**Locating a target density among crystals with the antifluorite structure**

Among 11 crystals with the antifluorite structure, one with a density of 3.73 g/cm³ to within 0.30 g/cm³ is sought. Each candidate in turn is calculated with PBE in CP2K.

The following table gives the known mean atomic mass of every candidate.

| candidate | mean atomic mass (u) |
|---|---|
| Li2S | 15.3 |
| Al2W | 79.3 |
| Li2Te | 47.2 |
| Hg2Pt | 198.8 |
| Ca2Pb | 95.8 |
| Al2Sn | 57.6 |
| Li2Se | 31.0 |
| K2Se | 52.4 |
| Al2Pd | 53.5 |
| Zn2Pt | 108.6 |
| Li2O | 10.0 |

Among crystals with the antifluorite structure, a higher mean atomic mass has mostly gone together with a higher density in earlier results, and the choice of candidates follows this trend. The calculation for the first candidate, Li2Te, yields 3.39 g/cm³. To raise the value, a crystal with a higher mean atomic mass is needed. K2Se, with 52.4 u, gives 2.23 g/cm³. Against the rule of thumb, K2Se moved the value away from the target. The mean atomic mass alone does not decide the result, and the search continues. Since the value is too low, Al2W is chosen next for its higher mean atomic mass of 79.3 u. It yields 6.93 g/cm³. The last two results, joined by a straight line, point to a mean atomic mass of about 61.0 u. The next candidate is Al2Sn, whose mean atomic mass of 57.6 u comes closest, and it gives 3.79 g/cm³. The result agrees with 3.73 g/cm³ within the tolerance, which identifies this crystal as the one sought.